Question: at which biaxial strain in the (0001) plane does the mean nearest-neighbour distance of WMoTeSe3 (P3m1) reach 2.5559 Å, within 0.0010 Å? Answered with PET-MAD-S 1.6+D3(BJ) calculations in UPET. Runs are limited to -1, 0, +1 and +2 %.

Starting at 0 %, the result is 2.5628 Å. So far the result is too high. Because stretching a crystal usually moves its atoms apart, the search moves to −1 %. The result there is 2.5560 Å. That lies close enough to the target of 2.5559 Å, and the search stops here after two runs.